At which strain along [001] under uniaxial stress does the volume per atom of Ba2TaBiO6 (C2/m) come to 15.498 Å³, within 0.005 Å³? This is determined here by calculations with PBEsol, carried out in VASP. Only the settings -0.75, 0, +0.75 and +1.5 % were available for the runs.

We start at 0 %, where the calculation yields 15.534 Å³. At this point the result is too high. It is known that stretching a crystal usually gives it more volume. This points the search toward -0.75 %, where the value is 15.501 Å³. This meets the target of 15.498 Å³ within the tolerance, so the search stops after two runs.